Runs with PBE in VASP determine at which pressure the density of Si2GeSnO8 (Pm) comes to 5.51 g/cm³, within 0.01 g/cm³. Runs are possible only at the following settings: 0, 2.5, 5 and 7.5 GPa.

First run at 7.5 GPa: 5.62 g/cm³. So far the result is too high, and because pressure raises the density, the search moves to 5 GPa: 5.57 g/cm³. A straight line through the last two runs reaches the target at about 2.0 GPa. The nearest available setting, 2.5 GPa, gives 5.51 g/cm³. This is within the tolerance. The search is complete after three runs.